Which of 15 crystals of space group I-4m2 reaches a shear modulus of 33.4 GPa, within 2.0 GPa? To answer this, I computed the shear modulus of one candidate at a time with PET-OMAD-S in UPET.

The following table gives the previously calculated volume per atom for each candidate.

```
candidate   volume per atom (Å³)
In5AsP2N2                  21.50
Sc2AlGa2N5                 12.27
ZrZnAgC2                   18.31
MgHg2SeS2                  25.38
Cd3Te2S                    30.80
Hg5TeSe4                   29.96
AlIn6N7                    14.70
Al2GaAs2N                  17.69
Al7SbAs6                   23.71
Lu2VAsO8                   12.97
TiSi2C3                    11.22
Mg5TeSe4                   27.48
GaIn4As5                   27.13
AlIn2AsN2                  16.83
Be2CdS3                    17.20
```

I chose candidates using a trend seen in earlier results for crystals of space group I-4m2: those with a larger volume per atom mostly have a lower shear modulus.

The search opened with AlIn6N7, which yielded 55.3 GPa. That is too high. Moving to a larger volume per atom, I calculated In5AsP2N2, whose volume per atom is 21.50 Å³, and found 33.0 GPa. This agrees with 33.4 GPa within the tolerance, so no further candidates needed to be examined.